The question is which of 12 crystals that contain lithium has a formation energy of -1.3788 eV/atom, within 0.0700 eV/atom. The formation energy is calculated with PBEsol in ABINIT 10.8.3, one candidate at a time. Previous calculations have already provided the volume per atom of all candidates, as shown here:

\begin{tabular}{lrr}
\hline
candidate & structure & volume per atom (Å³) \\
\hline
Li4H8BrCl3O4 & Pm & 11.16 \\
Li4Ti2SiGeO10 & P-4m2 & 10.37 \\
Li2MgTa2O7 & I4/mmm & 11.44 \\
KLiNb2Se4 & P-3m1 & 19.89 \\
LiVCu2S4 & P-42m & 20.78 \\
Li4ICl3 & Pm-3m & 19.11 \\
LiGaO2 & Imma & 8.53 \\
LiGaO2 & P4\_12\_12 & 11.18 \\
LiSbS2 & I4\_1/amd & 19.67 \\
Li4GeO4 & Cmcm & 9.53 \\
LiF & zinc blende & 10.08 \\
Na2LiN3O6 & Imm2 & 12.26 \\
\hline
\end{tabular}

What helps in picking candidates is that, for crystals that contain lithium, earlier results mostly pair a larger volume per atom with a higher formation energy. For Li4GeO4, the first one tried, the formation energy is -2.0360 eV/atom. Too low. A larger volume per atom should help, so Na2LiN3O6 is next, with a volume per atom of 12.26 Å³, and it gives -0.9284 eV/atom. Drawing a straight line through the last two points, the target sits near a volume per atom of 11.15 Å³. The closest remaining crystal is Li4H8BrCl3O4, at 11.16 Å³, which gives -1.4197 eV/atom. So this crystal is the one, found after three runs.